For Al2O3 (R-3c), the question is which pressure yields a minimum direct gap of 6.22 eV, within 0.02 eV. The answer is sought through PBEsol calculations performed with Quantum ESPRESSO 7.5. The admissible settings are limited to 0, 2, 4 and 8 GPa.

Starting at 2 GPa, the value obtained is 6.13 eV.
This is too low. As a single run does not show which direction to take, a second run is made at 0 GPa. It gives 6.03 eV.
The straight line through the previous two results meets the target at about 3.8 GPa. Taking the nearest available setting, 4 GPa, the value obtained is 6.22 eV.
The target is thereby reached within the tolerance, which ends the search after a total of three runs.